Question: which of the 10 aluminium-doped crystals reaches a substitution energy of 0.93 eV, within 0.20 eV? It is answered by calculating one candidate at a time with PBE in GPAW 26.7.0.

From earlier calculations, the candidates have the changes in volume per atom shown in the table.

| candidate | crystal structure | defect | change in volume (%) |
|---|---|---|---|
| Si3Ge4Sn | Amm2 | Al-doped, −2% biaxial strain in the (001) plane, cell of 32 atoms | -0.52 |
| MgZrN2 | R-3m | Al-doped, cell of 28 atoms | -1.91 |
| TaSiC2 | R3m | Al-doped, cell of 28 atoms | 1.04 |
| GaIn2SbAs2 | P3m1 | Al-doped, cell of 24 atoms | -0.03 |
| HfSiC2 | P3m1 | Al-doped, cell of 32 atoms | 1.14 |
| Si6GeC | P3m1 | Al-doped, cell of 32 atoms | 0.00 |
| Co3O4 | Fd-3m | Al-doped, cell of 28 atoms | -0.49 |
| Si4Ge | R3m | Al-doped, cell of 30 atoms | 0.87 |
| SnC7 | P-43m | Al-doped, cell of 32 atoms | -3.18 |
| Si3Ge3C2 | P3m1 | Al-doped, cell of 32 atoms | -0.27 |

Guide for the choice: in earlier results for aluminium-doped crystals, the substitution energy is mostly higher where the change in volume per atom is larger.

Candidate one, Al-doped SnC7, has a substitution energy of -4.05 eV.

To bring the value up, Al-doped Si4Ge is taken next, since its change in volume per atom is larger (0.87 %). The result is 0.68 eV.

The straight line through the last two points meets the target at a change in volume per atom near 1.08 %. The candidate closest to this is Al-doped TaSiC2 (1.04 %): -0.43 eV.

Contrary to expectation, the value for Al-doped TaSiC2 lies further from the target. Clearly more than change in volume per atom matters, so the search goes on. To bring the value up, Al-doped HfSiC2 is taken next, since its change in volume per atom is larger (1.14 %). The result is 0.93 eV.

This is the crystal that was looked for, so the search ends here.